This search asks which of 14 crystals that contain cadmium has an effective electron mass of 0.29 mₑ, within 0.01 mₑ. We calculate the effective electron mass with r2SCAN in the unnamed code, one candidate at a time. The table below shows the band gap of each candidate, as found in earlier calculations.

| candidate | structure | band gap (eV) |
|---|---|---|
| Al4CdAs4S | R3m | 1.961 |
| Cd2SeS | R3m | 1.176 |
| HfCd2SnO6 | R3 | 2.596 |
| MgZnCdTe3 | Imm2 | 1.786 |
| Mg2ZnCd2HgTe6 | P1 | 1.365 |
| CdZnS2 | P-4m2 | 1.927 |
| Cd2P2O7 | C2/m | 3.737 |
| Zn2Cd2HgS5 | R3m | 1.054 |
| Zn3Cd2Te3Se2 | Cm | 1.198 |
| MgZn2CdO4 | Amm2 | 1.167 |
| Cd5Te2Se2S | R3m | 0.516 |
| ZnCdHgSe3 | P3m1 | 0.406 |
| MnCd3Te4 | P-43m | 1.129 |
| BeCdHgSe3 | P3m1 | 0.647 |

For crystals that contain cadmium, earlier results link a larger band gap to a larger effective electron mass in most cases, and the choice of the next candidate follows this trend.

For CdZnS2, the first candidate, the calculation yields 0.17 mₑ.

Too low, so we choose HfCd2SnO6, whose band gap is larger at 2.596 eV. Its result is 0.29 mₑ.

This is the crystal the search looks for, so the search stops.